### Among crystals that contain vanadium, one with the right formation energy

To find which of 12 crystals that contain vanadium reaches a formation energy of -0.614 eV/atom, to within 0.040 eV/atom, the candidates go through PBEsol calculations in the unnamed code one at a time.

The table shows the volume per atom for every candidate, taken from earlier calculations.

```
candidate  structure  volume per atom (Å³)
VWN              R3m                11.100
BaV2H2         P-3m1                15.678
Ta2NbVC2        P3m1                12.956
VCrB4           Pmma                 7.555
HfV3C4         Pm-3m                 9.659
TiVC2           R-3m                 9.261
VTl2CS         P-6m2                19.377
VFeGe          P-62m                12.586
V3Ga3P8          P-6                19.615
VC              Cmcm                 8.168
HfVCd           I4mm                17.962
Zr2VC3         P-3m1                11.335
```

Among crystals that contain vanadium, a larger volume per atom has mostly gone with a higher formation energy in earlier results, and the search uses this to pick candidates.

Calculated first, HfV3C4 yields a formation energy of -0.503 eV/atom. That is too high, so the next candidate should have a smaller volume per atom: VC, at 8.168 Å³. It gives -0.109 eV/atom. Here the rule of thumb fails: VC takes the result away from the target. Clearly the volume per atom is not the whole story, and the search goes on. Since the result is too high, the search turns to VCrB4, whose volume per atom is smaller at 7.555 Å³. Its result is -0.588 eV/atom. That matches the target of -0.614 eV/atom within the tolerance, so the search ends with this crystal.